Finding the strain along [100] under uniaxial stress that gives Fe3Te2Se (P4mm) the wanted uniaxial stress

At which strain along [100] under uniaxial stress does the uniaxial stress of Fe3Te2Se (P4mm) reach −1.1 GPa, within 0.2 GPa? To answer this, we ran PBE+D3(BJ) calculations in VASP 6.6.1. The available runs cover -3, -1.5, +1.5 and +3 %, and nothing in between or beyond.

The search begins at +1.5 %, with a result of 1.0 GPa.

The value so far is too high. Since more stretching needs more tensile stress, the next setting to try is −1.5 %, which gives −1.0 GPa.

That meets the target: at −1.5 % the value is −1.0 GPa, after two runs.